Finding the pressure at which NbAl3 (I4/mmm) has the desired volume per atom

For NbAl3 (I4/mmm), the pressure is sought at which the volume per atom equals 15.655 Å³ to within 0.030 Å³. The calculations use PBE in GPAW 26.7.0. The available settings are limited to 0, 1.5, 3 and 6 GPa, and no runs can be made at other values.

At 6 GPa, the first calculation yields 15.337 Å³.

As pressure lowers the volume per atom, and the present result is too low, the setting 3 GPa lies on the appropriate side. Its run gives 15.657 Å³.

This value meets the tolerance, and no further runs are needed.